Our question is at what pressure the lattice parameter b of SiGe (C2/c) reaches 7.828 Å, allowing a tolerance of 0.003 Å. To answer it, we run calculations with MACE-MPA-0 in MACE. Only 0, 0.5, 1, 1.5 and 2 GPa are available as settings for the runs, and any answer must be chosen from among them.

We begin with a first run at 1.5 GPa, which gives 7.844 Å. Since the result so far is too high and since pressure usually shortens the lattice parameters, the sensible next step is 2 GPa. Running it gives 7.829 Å. The result lies within the tolerance, which means the search is finished. Reaching 7.828 Å took two runs.